Which of 9 crystals of space group P6_3/mmc has a minimum direct gap of 5.253 eV, within 0.050 eV? The minimum direct gap is calculated for one candidate at a time, with GLLB-SC in GPAW. The structures used here were relaxed with PBE+D3(BJ) before these calculations were made. The following table lists the candidates with their mean atomic mass, known beforehand.

| candidate | mean atomic mass (u) |
|---|---|
| AlB2N3 | 15.1 |
| InS | 73.4 |
| InSe | 96.9 |
| WS2 | 82.7 |
| WO2 | 71.9 |
| WSe2 | 113.9 |
| InTe | 121.2 |
| MoSe2 | 84.6 |
| MoS2 | 53.4 |

Among crystals of space group P6_3/mmc, a higher mean atomic mass mostly goes with a smaller minimum direct gap. This follows from earlier results and guides the search. The search begins with WS2. Its minimum direct gap is 2.179 eV. Too low. A crystal with a lower mean atomic mass is next. AlB2N3 has 15.1 u and gives 5.273 eV. This is the crystal we were looking for. No more candidates are needed.